Control of the pressure to set the band gap of Al2GaAs2P (P3m1)

Objective: the pressure at which Al2GaAs2P (P3m1) has a band gap of 2.19 eV, to within 0.01 eV. Method: GLLB-SC as implemented in GPAW 26.7.0. Structural relaxation was performed with PBEsol before the property calculations. Calculations are available only at the following settings: 0, 1.5, 3, 4.5 and 6 GPa.

An initial run at 0 GPa gives 2.26 eV.

With the first result, obtained at the end of the range, exceeding the target, the remaining candidates all lie on one side. 3 GPa follows and yields 2.19 eV. As this is within tolerance of the target value, no further runs are needed.